### Matching the volume per atom of Ag2CO3 (P2_1/m) to a target through the share of Ag replaced by Li

Using VASP and PBEsol, we sought the share of Ag replaced by Li at which the volume per atom of Ag2CO3 (P2_1/m) comes to 10.9 Å³, with a tolerance of 0.1 Å³. The possible settings are 0, 25, 50, 75 and 100 %, and no others.

The first run, at 100 %, gives 10.2 Å³. With the first run at an extreme setting and its value too low, the search can only continue to one side. 50 % gives 11.3 Å³. From a straight line through the last two runs, the estimate is 68 %. The run at 75 %, nearest to it, gives 10.7 Å³. No setting meets the target. 50 % and 75 % are neighbouring settings whose results bracket 10.9 Å³, but neither is within tolerance. The closest is 75 %, with 10.7 Å³, and a straight line between the two reaches the target at about 67 %.